### Finding the pressure at which P3N5 (Imm2) reaches a target volume per atom

At which pressure does the volume per atom of P3N5 (Imm2) come to 8.44 Å³, within 0.04 Å³? This was determined from r2SCAN calculations in VASP 6.6.1. Within this study, runs can be made at 0, 4, 8 and 16 GPa and at no other setting.

The first run, at 0 GPa, gives 9.30 Å³. At this stage the result was too high. It is known that pressure lowers the volume per atom, so 8 GPa was chosen next, giving 8.80 Å³. From a straight line through the two most recent points, the target lies at roughly 13.8 GPa. At 16 GPa, the closest setting available, we obtain 8.42 Å³. No further settings were tried, as this value falls within the tolerance. The search thus required three runs.